For SiO2 (P4_12_12), the pressure giving a Young's modulus of 55.42 GPa (within 2.00 GPa) is determined by a series of PET-OMAD-S runs in UPET. No settings other than 0, 1.5, 3 and 6 GPa were considered in the runs.

The search is started at 3 GPa, which gives 78.25 GPa. Too high a value is obtained, so a second run is made at 0 GPa to establish the direction. The result is 55.64 GPa. This result lies within the tolerance, so no further runs are made.